A mean nearest-neighbour distance of 2.681 Å, within 0.020 Å, is sought among 12 crystals that contain tellurium. The mean nearest-neighbour distance of each candidate is obtained separately from a rev-vdW-DF2 calculation in VASP.

The following table lists the candidates with the mean atomic mass of each, taken as known.

| candidate | structure | mean atomic mass (u) |
|---|---|---|
| W2Sn2TeSe7 | P3m1 | 107.12 |
| ReMoTe2S2 | P-6m2 | 100.25 |
| Hg3SnTeSe3 | Pm | 135.62 |
| HfTe2 | P6_3/mmc | 144.56 |
| Zr2WSnTe8 | P3m1 | 125.48 |
| ReWMo2Te8 | Pmm2 | 131.90 |
| PtSn4Te10 | P-3m1 | 129.73 |
| Ga2Pb2Te5 | P-3m1 | 132.43 |
| TaGe2SbTe5 | P3m1 | 120.66 |
| MoTeSe | R3m | 100.84 |
| HgTe2C | R3m | 116.95 |
| HfTeSe | P-6m2 | 128.35 |

Earlier results for crystals that contain tellurium show that those with a higher mean atomic mass mostly have a larger mean nearest-neighbour distance, and this guides the choice of candidates.

The calculation for ReWMo2Te8, the first candidate, yields a mean nearest-neighbour distance of 2.716 Å. That is too high, so a crystal with a lower mean atomic mass is chosen next: PtSn4Te10, whose mean atomic mass is 129.73 u. It gives 2.980 Å. With PtSn4Te10 the value went the wrong way, despite what the mean atomic mass suggested, so more than the mean atomic mass is at work here. Further candidates follow. Since the result lies above the target, the next candidate should have a lower mean atomic mass. The crystal W2Sn2TeSe7, with 107.12 u, gives 2.673 Å. The result lies within the allowed deviation from the target, and this crystal ends the search.